### Search for the pressure that gives Al2GaBN4 (Pm) a target band gap

At which pressure does Al2GaBN4 (Pm) have a band gap of 3.58 eV? A deviation of up to 0.02 eV is accepted. The search uses PBE calculations run in ABINIT 10.8.3. The set of accessible settings is limited to 0, 3, 6 and 12 GPa.

Run 1: 0 GPa. Result: 3.22 eV. Run 1 used the outermost setting. The value was below the target. Settings past this end do not exist. The search therefore continues inward with 6 GPa. This run gives 3.41 eV. A linear estimate from the last two runs gives about 11.4 GPa. The closest setting available is 12 GPa. The run there gives 3.58 eV. This lies within the tolerance. The search ends after three runs.